The lattice parameter a of AlCuSeS (P-4) as a function of share of Se replaced by Te

At which share of Se replaced by Te does AlCuSeS (P-4) have a lattice parameter a of 5.5408 Å, within 0.0100 Å? Calculations with r2SCAN in VASP provide the answer. It is worth keeping in mind that the runs are limited to a fixed set of settings, namely 0, 25, 50, 75 and 100 %.

We start at 75 % and obtain 5.6355 Å. The result is too high, but from one point we cannot yet see the direction. A second run at 100 % gives 5.7027 Å. The linear estimate from the last two runs is about 40 %. The nearest available setting is 50 %, and there the value is 5.5634 Å. The direction is right, but the target has not been reached. The next run, at 25 %, yields 5.5043 Å. The settings 25 % and 50 % are neighbours in the available range, and the target of 5.5408 Å lies between their results, yet neither result falls within the tolerance. The closer of the two is 50 %, with 5.5634 Å. A straight line between the two results reaches the target at about 40 %.

Each run mentioned above appears in the table that follows, in the sequence in which it was carried out.

| share replaced (%) | a (Å) |
|---|---|
| 75 | 5.6355 |
| 100 | 5.7027 |
| 50 | 5.5634 |
| 25 | 5.5043 |